Target: a mean nearest-neighbour distance of 2.3005 Å for Sc2InN3 (P-3m1), within 0.0030 Å. Setting varied: biaxial strain in the (0001) plane. Method: PBE in VASP. The data set covers -2.4, -1.2, 0, +1.2 and +2.4 % and no other settings.

The search begins at -1.2 %, with a result of 2.2595 Å. The current value is too low. The next setting is 0 %, because stretching a crystal usually moves its atoms apart. The result is 2.2734 Å. The last two runs give a linear estimate of about +2.3 %. The next run is at +2.4 %, the nearest available setting. It gives 2.3016 Å. The target is met within the tolerance. The search ends after three runs.